The search covers 10 crystals of space group P3m1, and ends when a candidate with a minimum direct gap of 1.030 eV, within 0.070 eV, is found. Each PBE0 calculation is done in VASP 6.6.1. Before these calculations, the structures had been relaxed using PBE.

Each candidate's mean atomic mass is available beforehand and is given in the table.

| candidate | mean atomic mass (u) |
|---|---|
| Zn2Hg2SeS3 | 88 |
| MgCd3Se2S2 | 73 |
| MgSnN2 | 43 |
| MgZnTe2 | 86 |
| Ga2InAs3 | 80 |
| HgCdTe2 | 142 |
| ZnSnO2 | 54 |
| AlBBiAs | 80 |
| AlGaBN3 | 25 |
| AlGaInAs3 | 73 |

Candidates are picked using a trend seen in earlier results for crystals of space group P3m1, where a higher mean atomic mass mostly goes with a smaller minimum direct gap.

1. Starting with MgCd3Se2S2, the result is 2.566 eV.
2. This is too high, so a crystal with a higher mean atomic mass is tried next: Zn2Hg2SeS3, whose mean atomic mass is 88 u. It gives 1.156 eV.
3. As the result is too high, the search moves to a higher mean atomic mass, choosing HgCdTe2 (142 u). This gives 1.068 eV.

This is the crystal being sought, so the search ends here.